For InAlSb2 (P-4m2), the question is which strain along [001] under uniaxial stress gives a minimum direct gap of 0.56 eV, to within 0.01 eV. It is answered with LDA calculations in VASP. The choice of setting is confined to -0.75, 0, +0.75 and +1.5 %.

A first run at +0.75 % yields 0.52 eV.

The value is too low. With only one run the direction is unknown, so a second run follows at +1.5 %, giving 0.49 eV.

From the last two runs, a linear estimate places the target at roughly -0.25 %. The run at 0 %, the nearest setting, yields 0.55 eV.

That is close enough to 0.56 eV, and the search finishes here.